# Finding the thickness of a film with (101) faces that gives GeO2 (rutile) a chosen band gap

The aim is a band gap of 1.777 eV for GeO2 (rutile), within 0.030 eV, and the setting to vary is the thickness of a film with (101) faces. Each run is a PBEsol calculation in the unnamed plane-wave code. For this question I work with the settings 4.8, 7.3, 9.7 and 12.1 Å only, because those are the ones at which a run can be done.

At 12.1 Å I obtain 1.695 eV.

My first run used a setting at one end of the range, and the value came out too low. That leaves settings on one side only, so I try 9.7 Å next, which gives 1.761 eV. This is close enough to the target of 1.777 eV, and the search ends after two runs.